Goal: among 11 crystals that contain nitrogen, find one with a band gap of 4.2 eV, within 0.1 eV. Band gap is calculated one candidate at a time with PBE0@PBE in GPAW. These calculations start from structures relaxed with PBE.

Available beforehand: mean atomic mass for every candidate.

```
candidate         mean atomic mass (u)
GaInN2 (I-42d)                   53.14
Y2InN3 (C2/m)                    55.78
Sr2InSbN4 (C2/m)                 58.48
Y4AlInN6 (Pmmn)                  48.46
SiGe5N8 (Pm)                     35.95
YAl3N4 (Cmmm)                    28.23
AlBPN (P3m1)                     20.69
HfSi2N4 (Cc)                     41.53
Zr5SiN8 (I-4)                    42.59
AlNO4 (I-4)                      17.50
Ga3AlN4 (Pm)                     36.52
```

Earlier results for crystals that contain nitrogen show that a higher mean atomic mass mostly comes with a smaller band gap. This guides the choice of candidate.

Run 1, SiGe5N8: 4.4 eV. Result too high. Next candidate Ga3AlN4, mean atomic mass 36.52 u, higher than before. Result 4.1 eV. The result is close enough to 4.2 eV, so this crystal is the one. Search finished.